For 11 films with (100) faces, the ionisation energy is calculated with PBE in CP2K, candidate by candidate, until one reaches 6.43 eV within 0.10 eV. A prior relaxation with PBEsol provided the crystal structures for these calculations. Earlier calculations provide the band gap for the candidates as follows.

```
candidate        crystal structure    film  band gap (eV)
ScGaO3(100)                   C2/m  18.8 Å          3.551
Mg3Zn2HgO6(100)                 C2  14.7 Å          1.208
AlGaInSb3(100)                Imm2  11.1 Å          0.490
Sr2Ca2SiGe(100)             Pmn2_1   9.8 Å          0.255
LaCuSeO(100)                P4/nmm   6.0 Å          1.051
CuAgS(100)                    Cmcm   7.8 Å          1.508
HfVO4(100)                    Cmmm   6.5 Å          0.571
CdPbSe2(100)                Pmn2_1   8.1 Å          1.226
Al3Ga2Sb5(100)                  C2  14.5 Å          0.388
Sr2HfSnO6(100)                I4/m  11.4 Å          2.643
Pb6TeSe2S3(100)               C2/m  19.2 Å          0.250
```

Among films with (100) faces, a larger band gap mostly goes with a higher ionisation energy, according to earlier results. This guides the choice of candidates.

Calculation of Mg3Zn2HgO6(100) comes first and gives 5.94 eV. Too low. The next candidate, CuAgS(100), has a larger band gap of 1.508 eV and gives 5.49 eV. For CuAgS(100), the result moved the wrong way. The band gap is therefore not the only factor, and the search continues. To raise the result, the search moves to a larger band gap, choosing Sr2HfSnO6(100) (2.643 eV). Its result is 6.14 eV. Since the value is below the target, a crystal with a larger band gap is chosen next. This is ScGaO3(100), at 3.551 eV, and it gives 6.49 eV. That is within the tolerance, which ends the search with this crystal.